Finding the biaxial strain in the (0001) plane that gives ZrTe2 (CdI2 type) a set volume per atom

VASP 6.6.1 calculations with PBE+D3(BJ) guide the search. The target is a volume per atom of 28.29 Å³ for ZrTe2 (CdI2 type), within 0.04 Å³. We vary the biaxial strain in the (0001) plane. We can run the calculation only at -0.5, 0, +0.5 and +1 %.

The search starts at 0 %, with a result of 28.38 Å³.

Here stretching a crystal usually gives it more volume. Our result is too high, so -0.5 % is the sensible next step. It yields 28.17 Å³. We find no suitable setting. The target of 28.29 Å³ falls between the results for the neighbouring settings -0.5 % and 0 %. Both lie outside the tolerance. Of the two, 0 % comes closest with 28.38 Å³. Interpolating in a straight line, we estimate the target at about -0.21 %.